### Finding a target substitution energy among arsenic-doped crystals

Which of 10 arsenic-doped crystals has a substitution energy of 2.208 eV, within 0.100 eV? To find out, the substitution energy is calculated for one candidate at a time with r2SCAN+D3(BJ) in the unnamed plane-wave code. The change in volume per atom of every candidate is already known from earlier calculations, as the following table shows.

```
candidate,crystal structure,defect,change in volume (%)
HfNb3O6,R-3,"As-doped, cell of 40 atoms",2.13
BiSb3Te6,P1,"As-doped, cell of 30 atoms",-2.29
ZnAg2SiS4,Pc,"As-doped, cell of 32 atoms",0.77
Mg2InSbN4,Pmn2_1,"As-doped, cell of 32 atoms",-2.08
ZrSnSe2S2,P2/m,"As-doped, cell of 24 atoms",-1.00
NbWMo2S8,Pm,"As-doped, cell of 36 atoms",-0.19
PtTe2,CdI2 type,"As-doped, cell of 27 atoms",-1.52
ZnS,P6_3mc,"As-doped, cell of 36 atoms",0.76
Ti2Sn3Se4S6,P3m1,"As-doped, cell of 45 atoms",-0.20
NbMoS4,Cm,"As-doped, cell of 36 atoms",-0.09
```

For arsenic-doped crystals, earlier results suggest that the change in volume per atom and the substitution energy tend to rise together: a larger change in volume per atom mostly comes with a higher substitution energy. This guides the choice of candidates.

Taking As-doped NbWMo2S8 first, we obtain 2.068 eV. Since the value lies below the target, we turn to a crystal with a larger change in volume per atom, namely As-doped NbMoS4 with −0.09 %, and obtain 2.112 eV. This crystal is therefore the one the search was looking for.